# Share of P replaced by As as a control on the lattice parameter a of AlB2SbP2 (P3m1)

At which share of P replaced by As does the lattice parameter a of AlB2SbP2 (P3m1) reach 6.42 Å, within 0.01 Å? We answer this with r2SCAN calculations in the unnamed plane-wave code. The choice of settings is limited to 0, 25, 50, 75 and 100 %.

Starting at 0 % gives 6.24 Å.

The first result, taken at an end of the range, was too low. This leaves only one direction open. Running with 25 % gives 6.29 Å.

The last two runs define a line that meets the target near 90 %. Running at 100 %, the nearest setting, gives 6.42 Å.

The deviation from the target of 6.42 Å is within the tolerance, so no further runs are needed.